### On the biaxial strain in the (0001) plane needed for a given maximum zone-centre phonon frequency without LO shift in Mg2TeS (P3m1)

For Mg2TeS (P3m1), the aim is a maximum zone-centre phonon frequency without LO shift of 359.16 cm⁻¹, within 0.80 cm⁻¹, and the biaxial strain in the (0001) plane needed for it is sought through calculations with PBEsol in the unnamed plane-wave code. Runs could be performed at -2, -1, 0, +1 and +2 % and at no other settings.

The search begins at +2 %, which gives 355.04 cm⁻¹. With the first run placed at the extreme end of the range and its result too low, the search could only move in one direction. 0 % was therefore tried next, giving 362.31 cm⁻¹.

Drawing a straight line through the last two results puts the target near +0.9 %, so the next run is at +1 %, the closest setting available. It gives 358.62 cm⁻¹. That result is within the tolerance, and no further runs were needed.

Listed below, in order of execution, are all the runs discussed so far.

\begin{tabular}{lr}
\hline
strain (\%) & max. phonon at Γ, no LO shift (cm⁻¹) \\
\hline
2 & 355.04 \\
0 & 362.31 \\
1 & 358.62 \\
\hline
\end{tabular}